## Adjusting the pressure to give Ga4In4Se7S (P3m1) a chosen minimum direct gap

For Ga4In4Se7S (P3m1), the task is to find the pressure at which the minimum direct gap comes to 0.88 eV, give or take 0.02 eV. The runs were done with PBE+D3(BJ) in PySCF. Since the calculations can only be done at 0, 2, 4 and 8 GPa, the question really comes down to which of these settings gets closest.

At 0 GPa, the starting point, the result is 0.44 eV.
Starting at an extreme setting has a useful consequence here: the value was too low, so every remaining candidate lies on the same side. The next run used 4 GPa and returned 0.61 eV.
A straight line through the last two runs reaches the target at about 10.4 GPa. The nearest setting available is 8 GPa, which gives 0.88 eV.
This is close enough to the target of 0.88 eV, and the search ends after three runs.